Out of 11 crystals of space group P2/m that contain selenium, the goal is one with a bulk modulus of 40.7 GPa, within 3.0 GPa. Candidates are calculated one after another with PET-OMat-S in UPET.

For each candidate, the formation energy is known from earlier work. The table lists them.

```
candidate     formation energy (eV/atom)
CaLuScTe2Se2                       -1.60
Ge4Te2SeS                          -0.12
Sn4Te2SeS                          -0.35
CrMoSe2C2                           0.60
Pb4TeSeS2                          -0.50
CaY2Te2Se2                         -1.71
Pb3SeS2                            -0.55
FeRuTe2Se2                         -0.26
NiCuSe2S2                          -0.15
Pb4Te2SeS                          -0.47
CoNiSe4                            -0.27
```

Among crystals of space group P2/m that contain selenium, a higher formation energy has mostly gone together with a higher bulk modulus in earlier results, and we can use that to pick candidates. First up is FeRuTe2Se2, with a bulk modulus of 113.1 GPa. That is too high, so the next candidate should have a lower formation energy: CaLuScTe2Se2, with -1.60 eV/atom. It gives 38.8 GPa. So this crystal is the one, found after two runs.